Finding the strain along [1-100] under uniaxial stress at which Mg2GeSnO6 (R3) reaches a given band gap

Consider Mg2GeSnO6 (R3). Calculations with PBEsol in VASP are used to find the strain along [1-100] under uniaxial stress at which its band gap equals 3.154 eV, to within 0.006 eV. In this exercise the calculations can be carried out only at the settings -1.6, -0.8, 0, +0.8 and +1.6 %, so the answer must be chosen from among these values.

The first run, at +1.6 %, gives 3.057 eV. The value from the first run, made at an extreme setting, is too low. Because no setting lies further out on that side, the search must turn toward the others, and the next run, with 0 %, gives 3.151 eV. Since this is close enough to the target of 3.154 eV, no further runs are needed.